Which of 15 crystals that contain hydrogen has a density of 5.604 g/cm³, within 0.300 g/cm³? The density is calculated with PBE in VASP 6.6.1, one candidate at a time.

The candidates and their known mean atomic masses:

\begin{tabular}{lr}
\hline
candidate & mean atomic mass (u) \\
\hline
BeH4 (P4/mmm) & 2.61 \\
SnH (R-3) & 59.86 \\
MgZrH4 (Cmmm) & 19.93 \\
Al3H (Pmmn) & 20.49 \\
V2H (cubic Laves) & 34.30 \\
Al3H8 (P-3m1) & 8.09 \\
LiHF2 (C2/m) & 11.49 \\
HfH5 (P-62m) & 30.59 \\
Pb2H (P4\_2/nmc) & 138.47 \\
LiH (NiAs type) & 3.97 \\
AlGeSbH2 (R3m) & 44.68 \\
Be3H2 (P4/mbm) & 5.81 \\
Ca3H2C (P4/mmm) & 22.38 \\
KH2 (R-3m) & 13.70 \\
BaH4Br2O2 (C2/c) & 37.02 \\
\hline
\end{tabular}

In earlier results for crystals that contain hydrogen, those with a higher mean atomic mass mostly have a higher density. The choice of candidate follows this trend.

The search starts with Al3H, which gives 2.516 g/cm³. Below the target. Next is SnH, whose mean atomic mass is higher at 59.86 u, giving 4.136 g/cm³. A higher mean atomic mass should raise the result, so Pb2H (138.47 u) follows and gives 9.710 g/cm³. After three runs, the search stops without a result. The results and the search rule place the wanted mean atomic mass between 59.86 u and 138.47 u. None of the untried candidates lies in this interval. The nearest value came from SnH: 4.136 g/cm³.